TaNbCN (P4/mmm): finding the right biaxial strain in the (001) plane for a target Fermi velocity

We want the Fermi velocity of TaNbCN (P4/mmm) at 8.54 ×10⁵ m/s, within 0.02 ×10⁵ m/s, and need the biaxial strain in the (001) plane that gets us there. Method: PBE, program: CP2K. The available settings are limited to -2.4, -1.2, 0, +1.2 and +2.4 %, and the answer must be sought among these.

Starting point −1.2 %, result 8.84 ×10⁵ m/s.
Too high so far. To see which direction helps, a second run at +1.2 %: 8.59 ×10⁵ m/s.
Right direction, not far enough yet. Next is +2.4 %: 8.53 ×10⁵ m/s.
Close enough to 8.54 ×10⁵ m/s, so we're done.